We look for the biaxial strain in the (001) plane at which CoRh2O4 (spinel) has a volume per atom of 10.872 Å³. A deviation of up to 0.020 Å³ is accepted. Each run is a PBEsol calculation with VASP. Only the settings -2, -1, 0, +1 and +2 % are available for runs.

The search begins at 0 %, with a result of 10.689 Å³.

The search stands at a value that is too low. It is known that stretching a crystal usually gives it more volume. Following that, the next setting is +1 %. It gives 10.780 Å³.

Drawing a straight line through the last two results gives about +2.0 %. The next run is at +2 %, the nearest option. The result is 10.868 Å³.

That is close enough to 10.872 Å³. We stop after three runs.

This table gathers all runs described so far. Each row is one run, in order.

```
strain (%)  volume per atom (Å³)
0                         10.689
1                         10.780
2                         10.868
```